The task here is to pick out, from 10 crystals that contain magnesium, one with an elastic constant C13 of 24 GPa to within 3 GPa. The elastic constant C13 is calculated one crystal after another, using PBEsol in the unnamed code. The table lists the formation energy of each candidate, known from previous calculations.

| candidate | formation energy (eV/atom) |
|---|---|
| Mg4CdSe2S3 (R3m) | −1.1841 |
| BaMgAl3 (I-4m2) | −0.2010 |
| MgSb2O6 (P4_2/mnm) | −1.8104 |
| MgCdO2 (P3m1) | −1.7958 |
| Mg2Zn3SeS4 (I-4m2) | −1.0059 |
| Li4MgHg2Ge (R3m) | −0.3445 |
| Mg2InAgS4 (I-42m) | −0.9311 |
| MgHfAl2O6 (R3) | −3.1092 |
| MgHg2Te3 (P3m1) | −0.3655 |
| BaMg4 (I4/mmm) | 0.0155 |

For crystals that contain magnesium, previous results show the elastic constant C13 is mostly lower where the formation energy is higher. We use this to pick the next candidate. The first run is for BaMgAl3: 32 GPa. Too high. Going to a higher formation energy, I picked BaMg4 (0.0155 eV/atom), which gives 24 GPa. That is the one. Finished after two runs.